A density of 5.06 g/cm³, within 0.01 g/cm³, was sought for B2SbP (R3m) by varying the strain along [0001] under uniaxial stress. All runs were performed with PBEsol in Quantum ESPRESSO. Results can be obtained at -3, -1.5, 0, +1.5 and +3 %, and at no other settings.

Initially, a value of 4.95 g/cm³ was obtained at 0 %. Because stretching a crystal usually lowers its density, a value that is too low indicates on which side the next setting should lie. Accordingly, -3 % was tried, with a result of 5.06 g/cm³. This lies within the tolerance, and the search was ended after two runs.